## Which shear strain between [110] and [001] gives the target minimum direct gap for AlSb (zinc blende)

The target was a minimum direct gap of 1.84 eV for AlSb (zinc blende), with a tolerance of 0.01 eV, and the setting to find was the shear strain between [110] and [001]. All runs used EV93 in VASP. Before these runs, the structures had already been relaxed with HSE06. Only the settings 0, +0.75, +1.5 and +2.25 % were available for runs, so I could not check anything in between.

My first run was at +2.25 %. It gave 1.76 eV. The result from the first run, made at an end setting, was too low. Because no setting existed past that end, the search could only continue in one direction, and +1.5 % gave 1.80 eV.

From a linear estimate based on the last two runs, the target lay at about +0.75 %. I used +0.75 %, the nearest setting available, and got 1.84 eV. That was within the tolerance of the target, so the search stopped there.